### Search over pressure for a chosen band gap of LiMnO2 (Pmmn)

For LiMnO2 (Pmmn), the pressure is sought at which the band gap comes to 4.000 eV (within 0.007 eV). Calculations with PBE0 in VASP were used for this. All structures were relaxed with PBE before these calculations were carried out. It should be kept in mind that calculations are possible at 0, 2, 4 and 6 GPa and at no other settings.

The initial run was done at 0 GPa and yields 4.148 eV. The first run was made at an extreme of the available settings, and its result was too high. Only settings on one side therefore remain, so 4 GPa was tried next. This gave 4.040 eV. A straight line through the last two runs reaches the target at about 5.5 GPa. The nearest available setting is 6 GPa, which gives 4.002 eV. This falls within the tolerance, so the search is complete after three runs.

The runs are summarized in the following table, in chronological order.

```
pressure (GPa),band gap (eV)
0,4.148
4,4.040
6,4.002
```